Tuning the uniaxial stress of W4MoN5 (P-6m2) by strain along [0001] under uniaxial stress

At what strain along [0001] under uniaxial stress would the uniaxial stress of W4MoN5 (P-6m2) reach 8.76 GPa, within 0.80 GPa? Calculations with MACE-MPA-0 in MACE were used to find out. Only a fixed set of settings was available for the simulations: -1, -0.5, +0.5 and +1 %.

The initial run was made at −1 % and gave −8.46 GPa. The value so far was too low. Since more stretching needs more tensile stress, the next run used +0.5 %, which gave 4.16 GPa. A straight line through the last two runs reached the target at about +1.05 %. The nearest available setting was +1 %, which gave 8.26 GPa. This matched 8.76 GPa closely enough, and the search was complete.